Calculations with rev-vdW-DF2 in VASP, done for one candidate at a time, are used to find which of 13 crystals that contain phosphorus has a maximum zone-centre phonon frequency without LO shift of 412 cm⁻¹, within 30 cm⁻¹.

For each candidate, earlier calculations provide the mean nearest-neighbour distance:

| candidate | structure | mean nearest-neighbour distance (Å) |
|---|---|---|
| Al2PN | Amm2 | 1.95 |
| AlB3PN3 | Imm2 | 1.55 |
| B2PN | P-6m2 | 1.69 |
| AlSnPS | P3m1 | 2.45 |
| GaBAsP | R3m | 2.10 |
| BPS4 | I222 | 1.96 |
| SbP5 | Cm | 2.31 |
| B2PN | Amm2 | 1.56 |
| BSbP2 | P-3m1 | 2.13 |
| GaBP2 | P-6m2 | 2.09 |
| B2PN | C2/m | 1.56 |
| AlSiPS | P3m1 | 2.30 |
| LiPO3 | R3m | 1.56 |

Guiding the choice is a trend seen in earlier results for crystals that contain phosphorus: a larger mean nearest-neighbour distance mostly goes with a lower maximum zone-centre phonon frequency without LO shift. First comes AlSiPS, whose maximum zone-centre phonon frequency without LO shift comes out as 518 cm⁻¹. Too high. Moving to a larger mean nearest-neighbour distance, the next choice is AlSnPS (2.45 Å), which yields 377 cm⁻¹. The last two results, joined by a straight line, point to a mean nearest-neighbour distance of about 2.41 Å. Taking SbP5 (2.31 Å), the closest remaining, gives 428 cm⁻¹. This is the crystal that was looked for, and the search ends here.